Searching among crystals of space group R3m for a target minimum optical phonon frequency

We search 8 crystals of space group R3m for one whose minimum optical phonon frequency equals 43.1 cm⁻¹ within 3.0 cm⁻¹. Each candidate requires a calculation with MACE-MPA-0, carried out in MACE.

For each candidate, the mean nearest-neighbour distance has already been calculated. These values are collected in the following table.

\begin{tabular}{lr}
\hline
candidate & mean nearest-neighbour distance (Å) \\
\hline
Mg3Zn4O7 & 2.00 \\
Si2Ge3 & 2.41 \\
Co2PtRu2Si10 & 2.37 \\
Ni2Pd2Pt3 & 2.65 \\
In7As6P & 2.66 \\
MgAlGa3CdO8 & 1.99 \\
TiSiC2 & 1.93 \\
ZrTaSiN & 2.32 \\
\hline
\end{tabular}

Earlier results for crystals of space group R3m show that those with a larger mean nearest-neighbour distance mostly have a lower minimum optical phonon frequency. This guides the choice of the next candidate.

The search opens with ZrTaSiN. Its minimum optical phonon frequency is 94.6 cm⁻¹. The result exceeds the target. The next candidate therefore has a larger mean nearest-neighbour distance: In7As6P (2.66 Å), which gives 23.5 cm⁻¹. According to a straight line through the last two points, the target lies at a mean nearest-neighbour distance of about 2.57 Å. The remaining candidate closest to this is Ni2Pd2Pt3 (2.65 Å), giving 35.7 cm⁻¹. Too low. We move to a smaller mean nearest-neighbour distance and take Si2Ge3, whose mean nearest-neighbour distance is 2.41 Å. The result is 53.0 cm⁻¹. The rule guiding the search and the values computed so far both point to a mean nearest-neighbour distance from 2.41 Å to 2.65 Å. Every candidate not yet tried lies outside this interval. The search therefore ends after four runs, with Ni2Pd2Pt3 closest at 35.7 cm⁻¹.